Search over biaxial strain in the (001) plane for BaCaNb2O6 (P4/mmm): the volume per atom should come to 12.909 Å³ within 0.030 Å³. Calculations: PBEsol, VASP. Calculations can be done at -3, -2, -1 and 0 % only.

At 0 % the calculation gives 13.099 Å³. So far the result is too high. Because stretching a crystal usually gives it more volume, the search moves to -2 %. The result there is 12.746 Å³.

The last two points put the target near -1.1 % on a straight line. Run at -1 %, the nearest available, gives 12.924 Å³. This is within the tolerance, so the search ends.